Choice of biaxial strain in the (001) plane to reach a specified in-plane stress for Ga5As4P (I-4)

The aim is to find the biaxial strain in the (001) plane at which the in-plane stress of Ga5As4P (I-4) reaches 1.802 GPa, to within 0.200 GPa. This is answered with WC calculations in GPAW. Only the settings -1.5, -0.75, +0.75 and +1.5 % are available for these runs.

A first calculation at +0.75 % returns 0.856 GPa. The value so far is too low. Since more stretching needs more tensile stress, the next setting lies on the side this indicates, and +1.5 % gives 1.666 GPa. That lies within tolerance of the target of 1.802 GPa, and the search stops after two runs.